# Finding the biaxial strain in the (001) plane that gives BaSrCa2Ti4O12 (I4/mmm) a chosen band gap

At what biaxial strain in the (001) plane does the band gap of BaSrCa2Ti4O12 (I4/mmm) come to 3.913 eV, within 0.008 eV? I answered this with PBE0+D3(BJ)-ATM calculations in the unnamed code. Prior to the calculations reported here, each structure was relaxed with PBE. Only a fixed set of settings was available for the calculations, namely 0, +1, +2 and +3 %, so the answer has to be one of these.

I started at 0 %, which gives 4.002 eV. The first run used the setting at one end of the available range, and the value it gave was too high. This meant that only the settings on one side of it were left to try, so the next run used +2 %, which gave 3.929 eV. Since the last step did not go far enough, the next run was at +3 %, further on. The result is 3.887 eV. None of the available settings met the tolerance. The target, 3.913 eV, lies between the results for +2 % and +3 %, two neighbouring settings, and +2 % comes closest with 3.929 eV. Drawing a straight line between the two results gives an estimate of about +2.4 % for the target.

All the calculations mentioned so far are collected in the table below, in chronological order.

```
strain (%)  band gap (eV)
0                   4.002
2                   3.929
3                   3.887
```